The target is a longitudinal speed of sound of 4.343 km/s, with a tolerance of 0.100 km/s, and the candidates are 14 crystals that contain lutetium. Their longitudinal speed of sound is calculated individually with MACE-MPA-0+D3(BJ) in MACE 0.3.16. Earlier calculations provide the mean nearest-neighbour distance for all candidates. These values are collected below.

```
candidate    structure  mean nearest-neighbour distance (Å)
LuYO3             C2/m                                2.220
LuAl2GaO6           R3                                1.918
Lu4SO5              C2                                2.191
LuAl2CNO          R-3m                                1.979
LuY3O6              R3                                2.213
Lu3NbO7           Cmmm                                2.078
LuGaO3             R3c                                1.994
LuScTa2O8           P2                                1.966
LuAl3O6             Cm                                1.826
Lu4S5O              C2                                2.437
LaLuS3          P2_1/m                                2.721
Lu2SO2            Ima2                                2.285
LaLu5Sc2O12         Cm                                2.122
Ba3Lu2O6        I4/mmm                                2.271
```

The selection relies on a trend found earlier for crystals that contain lutetium: a larger mean nearest-neighbour distance mostly accompanies a lower longitudinal speed of sound. Starting with LuScTa2O8, one obtains 5.401 km/s. Since the value is too high, the search moves to a larger mean nearest-neighbour distance and takes Lu4SO5 (2.191 Å), which yields 4.541 km/s. The last two results, connected by a straight line, point to a mean nearest-neighbour distance of about 2.243 Å. The next candidate is therefore LuYO3, whose mean nearest-neighbour distance of 2.220 Å is closest. Its result is 5.441 km/s. Contrary to expectation, the calculation for LuYO3 moves the result away from the target. The mean nearest-neighbour distance is therefore not decisive by itself. The search is continued. Being above the target, the result points to a crystal with a larger mean nearest-neighbour distance. For Lu4S5O, with 2.437 Å, the calculation gives 4.298 km/s. Since this crystal matches the target of 4.343 km/s, the search concludes with it.